The aim is to locate the pressure for which the lattice parameter b of CdFe4PbB4 (Cmmm) comes to 12.87 Å within 0.04 Å, using PBE in VASP 6.6.1. Keep in mind that the available settings are limited to 0, 4, 8 and 16 GPa.

Starting at 16 GPa, the calculation yields 12.43 Å. At this point the result is too low. We know that pressure usually shortens the lattice parameters, so the search moves to 4 GPa, and that run gives 12.87 Å. That falls within the tolerance, so no further runs are needed.